Calculations with revPBE in SIESTA are used to determine the biaxial strain in the (001) plane at which Al2SbAs (P-4m2) reaches a mean nearest-neighbour distance of 2.6114 Å, allowing a deviation of 0.0020 Å. Calculations are available only at 0, +1, +2 and +3 %, so the answer can be given only in terms of these settings.

At 0 %, the initial run produces 2.5791 Å. The present value is too low. Given that stretching a crystal usually moves its atoms apart, the appropriate step is towards +2 %, and the run at that setting returned 2.5997 Å. The last two runs, joined by a straight line, suggest that the target lies at about +3.1 %. The next run therefore uses +3 %, the nearest setting available, and gives 2.6101 Å. This lies within the tolerance of the target, and the search therefore ends here.